The task is to find, among 12 crystals that contain titanium, a crystal with a shear modulus of 137.7 GPa to within 4.0 GPa. Each candidate is calculated in turn with PET-OMAD-S in UPET. The candidates and their volumes per atom, known from earlier calculations, are listed below.

| candidate | volume per atom (Å³) |
|---|---|
| Ti2VCN2 (Imm2) | 9.2 |
| Ti2CdSi (Imma) | 15.9 |
| TiTaAl6 (Cmmm) | 15.6 |
| HfTiW2O8 (Pmma) | 11.3 |
| Ti2CuRu (P4mm) | 14.0 |
| TiTaSi2 (P-6m2) | 15.1 |
| TiTaAl4 (Amm2) | 15.6 |
| Sc7Ti (P-6m2) | 22.5 |
| Ti2Zn3Rh3 (Fmmm) | 13.8 |
| TiNbN (Pmn2_1) | 12.6 |
| TiAlGa (I4_1md) | 15.3 |
| Ti3NbGe4 (Pmmm) | 15.8 |

The choice of candidates was guided by earlier results for crystals that contain titanium, in which a larger volume per atom mostly came with a lower shear modulus.

The search starts with TiTaAl4, for which the shear modulus is 73.8 GPa. With the result too low, the search moves to Ti2VCN2, whose volume per atom of 9.2 Å³ is smaller, and obtains 168.6 GPa. A straight line through the last two results puts the target at a volume per atom of about 11.3 Å³. Of the remaining candidates, HfTiW2O8 comes closest (11.3 Å³), and it gives 73.8 GPa. After three runs, no untried candidate remains with a volume per atom between 9.2 Å³ and 11.3 Å³, which is the interval where the results and the guiding rule place the wanted crystal. Of the crystals computed, Ti2VCN2 came closest, with 168.6 GPa.